At which biaxial strain in the (001) plane does the volume per atom of CaGa4O7 (C2/c) come to 12.92 Å³, within 0.03 Å³? We answer this with GFN1-xTB calculations in tblite 0.8.0. Runs are available at -2, -1, 0, +1 and +2 % and at no other setting.

The search begins at 0 %, which gives 13.26 Å³.

With the value too high, the study turns to the side that the physics favours, because stretching a crystal usually gives it more volume. It runs -2 % and obtains 12.93 Å³.

The value is close enough to the target, so the search concludes after two runs.